I wanted to find the strain along [0001] under uniaxial stress at which Si3Ge (P3m1) had a minimum direct gap of 0.93 eV, to within 0.01 eV, and ran r2SCAN calculations in VASP to find it. Only the settings -1.5, -1, -0.5 and 0 % were available for runs, so I could not check anything in between.

The first run, at 0 %, gave 1.01 eV. The result from the first run, made at an end setting, was too high. Because no setting existed past that end, the search could only continue in one direction, and -1 % gave 0.93 eV. That was within the tolerance of the target, so the search stopped there.